This entry documents a search for the pressure at which Ca2FeMoBi4 (P-4m2) attains a lattice parameter a of 4.365 Å (tolerance 0.005 Å), using PBE in VASP. Calculations are available only at the following settings: 0, 1.5, 3, 4.5 and 6 GPa.

Starting at 6 GPa, the value obtained is 4.324 Å. As pressure usually shortens the lattice parameters, and the value obtained so far was too low, the search continued with 4.5 GPa. The result was 4.345 Å. On a straight line through the last two results, the target lies at approximately 3.1 GPa. At 3 GPa, the closest available setting, the value is 4.368 Å. With this result the target of 4.365 Å is met within the tolerance, and the search ends.